# Search over shear strain between [100] and [010] for a target minimum direct gap in Ge2SiN4 (Cc)

The aim is to determine the shear strain between [100] and [010] for which Ge2SiN4 (Cc) attains a minimum direct gap of 2.437 eV, within a tolerance of 0.006 eV. The calculations are carried out in Quantum ESPRESSO with PBE. Calculations are available only at the following settings: 0, +1.2, +2.4 and +3.6 %.

A first calculation at 0 % returns 2.456 eV. At the extreme setting used first, the value was too high. This leaves only the settings on one side to be tried. The run at +1.2 % gives 2.441 eV. With this result inside the tolerance, the search is complete after two runs.